## Searching crystals of space group P4/mmm that contain tungsten for a given density

The task is to find a crystal with a density of 16.6 g/cm³, within 0.4 g/cm³, among 14 crystals of space group P4/mmm that contain tungsten. Each candidate is calculated separately with PBE in VASP 6.6.1. We know the mean atomic mass of all candidates beforehand. It is given in the table.

```
candidate  mean atomic mass (u)
PtWSe4                      116
WBO4                         43
HfW2Te2                     160
ZrWS5                        62
Nb2W                        123
W2IF                        128
PrWCl2                       99
W2Sn                        162
Ta5W                        181
PtWS4                        85
NaW3                        144
Ir4W                        191
MgWH5                        30
ZrWSe3                      102
```

Earlier results for crystals of space group P4/mmm that contain tungsten show that those with a higher mean atomic mass mostly have a higher density. This trend guides the choice of the next candidate. The search starts with W2IF. The result is 12.2 g/cm³. This is too low, so a crystal with a higher mean atomic mass comes next. It is Ta5W, with a mean atomic mass of 181 u, and it gives 16.5 g/cm³. This lies within the tolerance. This crystal is the one that was sought.